For Zr2HfTi2N5 (R3m), the biaxial strain in the (0001) plane was sought at which the density equalled 8.001 g/cm³ to within 0.010 g/cm³. All runs used PBEsol in VASP. Only the settings -1.5, -0.75, 0, +0.75 and +1.5 % were available for runs.

A first calculation at 0 % returned 8.146 g/cm³.

It was known that stretching a crystal usually lowers its density. As the current value was too high, the search moved to +0.75 %, which gave 8.074 g/cm³.

A straight line through the last two runs reached the target at about +1.51 %. The nearest available setting was +1.5 %, which gave 8.005 g/cm³.

The tolerance was met, and the search ended here.